Share of Y replaced by Hf as a handle on the volume per atom of Y (hcp)

We look for the share of Y replaced by Hf at which Y (hcp) has a volume per atom of 25.746 Å³, within 0.500 Å³, using PBEsol in GPAW. We can run the calculations at 0, 25, 50, 75 and 100 %, and at no other settings.

Our first run is at 75 %. It yields 23.335 Å³.

Too low so far, and with one point the direction is unknown. The run at 25 % gives 28.048 Å³.

A straight line through the two latest results hits the target at about 49 %. The closest setting is 50 %, with a result of 25.482 Å³.

The result lies within the tolerance, and the search is done after three runs.